## SiO2 (C2/c): the strain along [001] under uniaxial stress that gives a chosen volume per atom

At which strain along [001] under uniaxial stress does the volume per atom of SiO2 (C2/c) reach 12.54 Å³, within 0.02 Å³? Calculations with r2SCAN in VASP 6.6.1 answer this. Calculations can be done at -1, 0, +1 and +2 % and at no other setting.

At +2 %, the first run gives 12.86 Å³. It is known that stretching a crystal usually gives it more volume. With the current value too high, the search continues at +1 %, which yields 12.76 Å³.

By a linear estimate from the last two runs, the target lies at about -1.2 %. The next run is at -1 %, the nearest available setting, and gives 12.53 Å³. The run at -1 % gives 12.53 Å³, which meets the target. The search took three runs.